Which of 15 crystals of four elements has a minimum direct gap of 1.926 eV, within 0.100 eV? To find out, we calculate the minimum direct gap with PBEsol in GPAW 26.7.0, one candidate at a time.

The table below lists the mean nearest-neighbour distance for each candidate, taken from earlier calculations.

| candidate | mean nearest-neighbour distance (Å) |
|---|---|
| MgCdSnO3 (Pmm2) | 2.0198 |
| LuBi2ClO4 (P4/mmm) | 2.3702 |
| YAlAg2H8 (I-4) | 1.8003 |
| Lu2YAlO6 (I4/m) | 1.9863 |
| SrCdSbF (P4/nmm) | 2.7098 |
| NaAg2PS4 (I-42m) | 2.2685 |
| Cs2AgBiBr6 (Fm-3m) | 3.0051 |
| Na4TiSiF12 (R-3m) | 1.9793 |
| SrC2S2N2 (C2/c) | 1.5198 |
| NaMgHI2 (P2/m) | 2.6366 |
| BaSnB2O6 (R-3) | 1.5807 |
| Li6HS2I (C2) | 2.2047 |
| BaZnPF (P4/nmm) | 2.5441 |
| Hf2TiGeO8 (P2) | 1.9344 |
| Zr2HfGeO8 (C222) | 1.9776 |

A useful guide here comes from earlier results for crystals of four elements. In these, a larger mean nearest-neighbour distance is mostly found together with a smaller minimum direct gap, and we chose candidates accordingly. The calculation for BaSnB2O6, the first candidate, gives 4.157 eV. Since we are above the target, we look for a larger mean nearest-neighbour distance. For Li6HS2I it is 2.2047 Å, and the result is 3.624 eV. This is too high, so we next take a crystal with a larger mean nearest-neighbour distance: SrCdSbF, whose mean nearest-neighbour distance is 2.7098 Å. It gives 0.727 eV. A straight line through the last two results puts the target at a mean nearest-neighbour distance of about 2.5008 Å. Of the candidates left, BaZnPF comes nearest, with 2.5441 Å, and it gives 0.366 eV. The result for BaZnPF does not fit the rule of thumb, since it lies further from the target than before. More than the mean nearest-neighbour distance must play a part, so we keep searching. We need to bring the value up, so the next crystal should have a smaller mean nearest-neighbour distance. We pick NaAg2PS4 (2.2685 Å) and get 1.901 eV. That matches the target of 1.926 eV, and so this crystal is the one sought. The search took five runs in total.